Here we search for the biaxial strain in the (0001) plane that gives ZrSn3Se4S4 (P3m1) a volume per atom of 23.92 Å³, within 0.07 Å³, using PBE+D3(BJ) in GPAW. Keep in mind that runs can be done at -1.2, 0, +1.2 and +2.4 % and nowhere in between.

Start with 0 %: the result is 23.76 Å³. So far the result is too low. We know that stretching a crystal usually gives it more volume, so we move to +2.4 % and get 24.47 Å³. The runs at 0 % and +2.4 % lie on either side of the target, so we go to +1.2 % between them and get 24.13 Å³. Here the search ends without a match. The results for 0 % and +1.2 % bracket 23.92 Å³, but neither is close enough. The best available is 0 %, giving 23.76 Å³. Straight-line interpolation puts the target at about +0.5 %.